In this example we had 11 crystals of two elements and wanted to find one with a density of 9.471 g/cm³, within 0.400 g/cm³. We calculated the density with BLYP in SIESTA 5.4.2, one candidate at a time.

To guide the search, we used the mean atomic mass, which was already known for all candidates. The table below gives it.

```
candidate	structure	mean atomic mass (u)
YF3	ReO3 type	36.5
Be5Pd	F-43m	25.2
Ta2O5	Pbam	63.1
NiCu	P4/mmm	61.1
ZnO	P4_2/mnm	40.7
YCu	CsCl type	76.2
WC	WC type	97.9
CoRu	CsCl type	80.0
HfIr	CsCl type	185.4
Ta2O5	C2/c	63.1
CoNi	NiAs type	58.8
```

From earlier results we knew that, for crystals of two elements, the density mostly rose with the mean atomic mass. So when we needed a higher density, we looked at candidates with a higher mean atomic mass. The search started with WC. The calculation gave 14.871 g/cm³. We were above the target. Following the rule of thumb, we tried ZnO, whose mean atomic mass of 40.7 u is lower. The result was 5.129 g/cm³. The last value was too low, so we looked for a higher mean atomic mass. With 76.2 u, YCu fit, and it gave 5.945 g/cm³. The result was below the target. We therefore picked CoRu, with a higher mean atomic mass of 80.0 u, and got 10.088 g/cm³. The results and the rule behind the search told us that the wanted crystal should have a mean atomic mass between 76.2 u and 80.0 u. Since no candidate we had not yet tried lay in that range, we stopped there. Of the crystals we computed, CoRu came closest, with a value of 10.088 g/cm³.